Finding the pressure that gives TiS2 (R-3m) a wanted change in volume per atom

We want the change in volume per atom of TiS2 (R-3m) to come to −5.36 %, within 0.30 %, by changing the pressure. Calculations with rev-vdW-DF2 in Quantum ESPRESSO 7.5 show when it does. Keep in mind that runs can be done at 1, 2, 3 and 4 GPa and nowhere in between.

A first run at 3 GPa gives −7.49 %.

This is below the target, but one point does not give a direction. A second run at 4 GPa gives −9.31 %.

A linear estimate from the last two runs points to about 1.8 GPa, so we run at 2 GPa, the closest setting, and get −5.40 %.

This meets the target within the tolerance, and the search ends.